Using the unnamed code with PBEsol, runs for Pd2TeSeS2 (P2_1) at different values of share of Pd replaced by Pt are made until the volume per atom comes within 0.020 Å³ of 21.890 Å³. Only 0, 25, 50, 75 and 100 % are available as settings for the runs.

A first run is made at 0 % and gives 21.694 Å³. With the starting run at the edge of the range and its value too low, all remaining candidates lie on one side. Result for 50 %: 21.939 Å³. Between 0 % and 50 % the value must cross the target. A run at 25 %, in that interval, gives 21.879 Å³. That is within tolerance, so the search stops here.